# Choice of pressure for a target lattice parameter b of V12AlSn3 (Pmmm)

The lattice parameter b of V12AlSn3 (Pmmm) should reach 4.7780 Å, within 0.0090 Å. The pressure needed for this is found by PBE calculations in VASP 6.6.1. Results can be obtained for 0, 5, 10 and 20 GPa, but not for intermediate or other settings.

We start at 5 GPa and obtain 4.9021 Å. The result so far is too high. The search continues on the side indicated by the fact that pressure usually shortens the lattice parameters, with 10 GPa giving 4.8562 Å. By linear estimate from the last two runs, the target lies at about 18.5 GPa. The run at 20 GPa, the nearest setting available, gives 4.7757 Å. With the target of 4.7780 Å met within tolerance, no further run is needed. The search took three runs.